I wanted to find the share of Se replaced by S at which GeSe2 (Ibam) has a lattice parameter a of 5.52 Å, give or take 0.02 Å, and used PBE+D3(BJ) in CP2K to get there. For this I'm restricted to runs at 0, 25, 50, 75 and 100 %.

My first run was at 75 %, which gives 5.66 Å.

The value is above the target, and with a single point I can't tell the direction, so I tried 100 % next, which gives 5.53 Å. That meets the target within the tolerance, after two runs.